At which thickness of a film with (010) faces does the band gap of Mg4TeSe3 (Cm) come to 2.65 eV, within 0.02 eV? Calculations with PBEsol in VASP are used to answer this. The available settings are limited to 4.3, 6.5, 8.6 and 10.8 Å.

The first run, at 4.3 Å, gives 2.95 eV. The first run used the setting at one end of the range. Its value was too high. Only settings on one side are left, so 8.6 Å is next. It gives 2.60 eV. With the target bracketed by 4.3 Å and 8.6 Å, the next setting is 6.5 Å. The result is 2.65 eV. This meets the target within the tolerance. The search ends after three runs.